Which share of V replaced by Ta brings the volume per atom of VB2 (P6/mmm) to 8.85 Å³, give or take 0.07 Å³? The answer comes from PBE calculations in the unnamed plane-wave code. The data set covers 0, 33.3, 66.7 and 100 % and no intermediate settings.

At 100 %, the starting run gives 9.22 Å³. A first run at the edge of the range gave a value that was too high. Because settings remain on one side only, 33.3 % is tried next. It gives 8.38 Å³.

A linear estimate from the previous two runs gives about 71 %. Next comes 66.7 %, the nearest available setting, with 8.84 Å³. With the target of 8.85 Å³ met within the tolerance, the search ends.

For reference, the runs described above appear in the following table in the sequence in which they were performed.

```
share replaced (%),volume per atom (Å³)
100,9.22
33.3,8.38
66.7,8.84
```